The objective was a density of states near the Fermi level of 0.863 states/eV per atom (tolerance 0.009 states/eV per atom) for MnBi (NiAs type), adjusted through the biaxial strain in the (11-20) plane. Runs were done in Elk with LDA. The available runs covered -2.25, -1.5, -0.75 and 0 %, and nothing in between or beyond.

The first run, at 0 %, gave 0.745 states/eV per atom. The initial setting was at one end of the range, and the result was too low. All remaining candidates lay on one side of it. The next run used −1.5 % and gave 0.862 states/eV per atom. The result met the target of 0.863 states/eV per atom within the tolerance, so no further runs were made.